**Locating a target density of states near the Fermi level among crystals of space group Pmm2 that contain carbon**

Which of 8 crystals of space group Pmm2 that contain carbon has a density of states near the Fermi level of 0.368 states/eV per atom, within 0.010 states/eV per atom? We answer this by calculating candidates one by one with rev-vdW-DF2 in CP2K.

For each candidate, the mean atomic mass is known in advance, as listed here.

| candidate | mean atomic mass (u) |
|---|---|
| ZrSiC2 | 36 |
| SiSnC2 | 43 |
| SiPbC2 | 65 |
| TiSiC2 | 25 |
| NbWCN | 76 |
| HfSiC2 | 58 |
| TaWCN | 98 |
| SnGeSiC | 58 |

Earlier results for crystals of space group Pmm2 that contain carbon show that those with a higher mean atomic mass mostly have a lower density of states near the Fermi level. This guides the choice of the next candidate.

A first calculation for SiPbC2 yields a density of states near the Fermi level of 0.327 states/eV per atom.

The result is too low. Following the rule of thumb, we pick HfSiC2, which has a lower mean atomic mass of 58 u, and obtain 0.362 states/eV per atom.

It matches the target of 0.368 states/eV per atom, and the search stops with this crystal.